Strain along [110] under uniaxial stress and the volume per atom of Ir (fcc)

The task is to find the strain along [110] under uniaxial stress at which the volume per atom of Ir (fcc) reaches 13.982 Å³, within 0.009 Å³. PBEsol calculations in the unnamed plane-wave code provide the answer. The setup permits calculations at -0.8, 0, +0.8 and +1.6 % and at no other settings.

The search begins at 0 %, which gives 14.046 Å³. The current result is too high, and stretching a crystal usually gives it more volume. The search therefore tries -0.8 % next and obtains 13.985 Å³. This is close enough to 13.982 Å³ to meet the tolerance, so no further runs follow.